We look for the biaxial strain in the (0001) plane that gives Au3Pt2 (R-3m) a density of 20.522 g/cm³, to within 0.040 g/cm³, using PBEsol in SIESTA. The only settings we can calculate are -2, -1, 0, +1 and +2 %.

We start at 0 % and get 20.127 g/cm³. We know that stretching a crystal usually lowers its density. With the value too low, the next setting is -2 %, and it returns 20.531 g/cm³.

That lies close enough to 20.522 g/cm³, and the search ends after two runs. Interpolation between the runs gives about -1.96 % for exactly 20.522 g/cm³.